## Screening crystals of four elements for a desired formation energy

This section searches 17 crystals of four elements for one whose formation energy equals -0.83 eV/atom, allowing a deviation of 0.10 eV/atom. Each candidate is calculated separately in VASP with r2SCAN. The table below gives the mean atomic mass of the candidates, known before the search begins.

| candidate | mean atomic mass (u) |
|---|---|
| TiTaNb2C4 (P4mm) | 57.83 |
| Mg2AlInO5 (P6_3/mmc) | 30.05 |
| HfNb2VC4 (R3m) | 57.91 |
| LiMgPdSn (F-43m) | 64.09 |
| MgAlGaO4 (R3m) | 26.43 |
| Mg3ZnSe2S2 (Cmm2) | 45.04 |
| Li2NbVO6 (P4/m) | 25.37 |
| Hg2Ge2Sb3P (C2) | 117.84 |
| Al2In3Sb2P3 (Cm) | 73.49 |
| MgGeAsP (I2_12_12_1) | 50.71 |
| Sn4TeSeS2 (I-4m2) | 93.19 |
| LaY5Ta2O14 (C2/m) | 53.15 |
| LuHfAlO5 (Amm2) | 57.55 |
| TiNbRu2O8 (Cmmm) | 39.24 |
| Zn3Hg3Te5Se (P3m1) | 126.24 |
| Sn3PbSe2S2 (P4/mmm) | 98.17 |
| Co2NiPd2Si10 (Immm) | 44.68 |

For crystals of four elements, previous results suggest that the mean atomic mass and the formation energy tend to rise together: those with a higher mean atomic mass mostly have a higher formation energy. This serves as a guide in the present search.

The calculation for LiMgPdSn, taken first, gives -0.61 eV/atom.

This value is too high, so a crystal with a lower mean atomic mass is considered next: HfNb2VC4, whose mean atomic mass is 57.91 u. It gives -0.76 eV/atom.

With this result, the crystal sought has been found, the target of -0.83 eV/atom having been met after two runs.